# Cd4TeS3 (P3m1): adjusting biaxial strain in the (0001) plane to reach a set density

To find the biaxial strain in the (0001) plane at which the density of Cd4TeS3 (P3m1) comes to 5.39 g/cm³ within 0.01 g/cm³, we ran Stillinger-Weber calculations in LAMMPS 22 Jul 2025. Calculations could be set up at -3.6, -2.4, -1.2 and 0 % and at no other settings.

A first run was made at 0 % and gave 5.20 g/cm³.
Because stretching a crystal usually lowers its density and the last result was too low, the next setting followed directly: -1.2 %. Its run gave 5.29 g/cm³.
The last two runs, joined by a straight line, pointed to about -2.5 %. The next run was at -2.4 %, the nearest available setting, and gave 5.38 g/cm³.
It lay within the tolerance, and the search stopped there.